One candidate at a time, WC calculations in GPAW give the effective hole mass of 10 crystals that contain germanium, until one reaches 0.7 mₑ within 0.1 mₑ.

From earlier calculations, the candidates have the following band gaps.

| candidate | band gap (eV) |
|---|---|
| NbRhGe (half-Heusler) | 0.631 |
| HfZn2GeO6 (R3) | 2.988 |
| Ti2GePbO6 (P4mm) | 1.302 |
| GeSe2 (I-42d) | 1.234 |
| NaGeNO (R3m) | 0.345 |
| SiGeO4 (P6_3) | 4.187 |
| GeO2 (P4_12_12) | 3.231 |
| SiGe (zinc blende) | 0.470 |
| HfNiGe (half-Heusler) | 0.598 |
| Be2GeSnAs4 (I-4) | 0.563 |

For crystals that contain germanium, earlier results show band gaps and effective hole masses rising together in most cases, and the choice of candidates follows this. NbRhGe comes first and gives 0.4 mₑ. The result is too low. Next is GeSe2, whose band gap is larger (1.234 eV), giving 0.4 mₑ. Too low, so we move to a larger band gap: Ti2GePbO6, with 1.302 eV, gives 0.7 mₑ. The result meets the target of 0.7 mₑ within tolerance, and the search ends with this crystal after three runs.